Using r2SCAN in VASP 6.6.1, we calculate the maximum gap near the Fermi level of 11 tantalum-doped crystals one by one until a value of 3.0 eV, within 0.1 eV, is found.

The following table lists the distance to the site's neighbours of the candidates, taken from earlier calculations.

```
candidate,crystal structure,defect,mean distance to neighbours (Å)
Hf2SiGeO8,I-4,"Ta-doped, cell of 24 atoms",2.168
Cu2ZnSnS4,I-4,"Ta-doped, cell of 32 atoms",2.349
Hf2GeSnO8,Immm,"Ta-doped, cell of 36 atoms",2.014
Na2WO4,spinel,"Ta-doped, cell of 28 atoms",1.862
SnS2,I4_1/amd,"Ta-doped, cell of 24 atoms",2.476
Rb3Cr2Cl9,P6_3/mmc,"Ta-doped, cell of 28 atoms",2.438
ThGeO4,I4_1/amd,"Ta-doped, cell of 36 atoms",2.244
CaV2O6,C2/m,"Ta-doped, cell of 27 atoms",1.936
BaNaHfNbO6,F-43m,"Ta-doped, cell of 40 atoms",1.994
K2WO4,C2/m,"Ta-doped, cell of 28 atoms",1.863
LiNbCl6,R-3,"Ta-doped, cell of 32 atoms",2.359
```

Earlier results for tantalum-doped crystals link a larger distance to the site's neighbours to a smaller maximum gap near the Fermi level in most cases, and the candidates are chosen accordingly.

The first candidate is Ta-doped Cu2ZnSnS4, with a calculated maximum gap near the Fermi level of 0.8 eV. Since the result falls short of the target, the next candidate has a smaller distance to the site's neighbours. This is Ta-doped BaNaHfNbO6 (1.994 Å), which gives 3.0 eV. The value for Ta-doped BaNaHfNbO6, 3.0 eV, meets the target of 3.0 eV after two runs.